**Tuning the mean nearest-neighbour distance of ZrTi3NbN5 (I4mm) through the biaxial strain in the (001) plane**

The aim of this part of the work was to locate the biaxial strain in the (001) plane for which the mean nearest-neighbour distance of ZrTi3NbN5 (I4mm) equals 2.111 Å within a tolerance of 0.002 Å. The calculations were carried out with CHGNet 0.3.0 in the chgnet package. Since runs are possible only at -1.2, 0, +1.2 and +2.4 %, the answer is restricted to these values.

At 0 %, the initial run gives 2.123 Å. As this exceeds the target and the direction of the dependence was not yet known, we made a second run at +2.4 % and obtained 2.096 Å. Drawing a straight line through the last two points suggests that the target is reached at roughly +1.1 %. At the nearest available setting, +1.2 %, the calculation yields 2.110 Å. This is close enough to the target of 2.111 Å to fall within the tolerance, which ended the search.